Search over biaxial strain in the (001) plane for a target in-plane stress in Ti3Ag (Cu3Au type)

The aim is to find the biaxial strain in the (001) plane for which Ti3Ag (Cu3Au type) has an in-plane stress of -1.2 GPa, with a tolerance of 0.2 GPa. Each run is a calculation with PBE in Quantum ESPRESSO 7.5. Results can be looked up for the settings -2, -1, +1 and +2 %, but not for any intermediate setting.

A first calculation at +2 % yields 1.9 GPa. Given that the value is too high and that more stretching needs more tensile stress, the appropriate next setting is +1 %. It yields 1.0 GPa.

The last two runs, joined by a straight line, point to about -1.4 %. The nearest available setting is -1 %. It gives -1.2 GPa. With this result the target of -1.2 GPa is met, and the search ends.